The task is to find the biaxial strain in the (0001) plane at which the elastic constant C11 of MgZnO2 (P-6m2) reaches 212.72 GPa, within 3.00 GPa. We answer this with PBEsol calculations in Quantum ESPRESSO 7.5. The settings we are able to run are -3, -2, -1 and 0 %, and no others.

The first setting is 0 %, which gives 195.92 GPa. The first run used the setting at one end of the range, and its result was too low. That leaves only the settings on one side, so the next run uses -2 %, which gives 231.69 GPa.

The linear estimate from the last two runs is about -0.9 %. At -1 %, the nearest available setting, we get 213.28 GPa. The result lies within the tolerance, which completes the search.